Screening crystals of the CsCl type for a target Fermi velocity

Target: a Fermi velocity of 8.33 ×10⁵ m/s, within 0.20 ×10⁵ m/s, among 14 crystals of the CsCl type. Each candidate is calculated in turn with MS2 in GPAW. Structural relaxation preceded these calculations and was done with PBE. Each candidate's mean atomic mass is already available, as listed below.

<table>
<tr><th>candidate</th><th>mean atomic mass (u)</th></tr>
<tr><td>MgRh</td><td>64</td></tr>
<tr><td>FeCo</td><td>57</td></tr>
<tr><td>BaHg</td><td>169</td></tr>
<tr><td>CaHg</td><td>120</td></tr>
<tr><td>SrHg</td><td>144</td></tr>
<tr><td>FeRh</td><td>79</td></tr>
<tr><td>AlRu</td><td>64</td></tr>
<tr><td>LiHg</td><td>104</td></tr>
<tr><td>InNi</td><td>87</td></tr>
<tr><td>FePd</td><td>81</td></tr>
<tr><td>MnRh</td><td>79</td></tr>
<tr><td>CsRb</td><td>109</td></tr>
<tr><td>MnFe</td><td>55</td></tr>
<tr><td>ZrRh</td><td>97</td></tr>
</table>

Earlier results for crystals of the CsCl type show that those with a higher mean atomic mass mostly have a higher Fermi velocity, which guides the choice. We start with MnFe, which gives 3.73 ×10⁵ m/s. Since the value falls short of the target, CaHg follows, with a higher mean atomic mass (120 u) and a result of 8.29 ×10⁵ m/s. The result meets the target of 8.33 ×10⁵ m/s within tolerance, and the search ends with this crystal after two runs.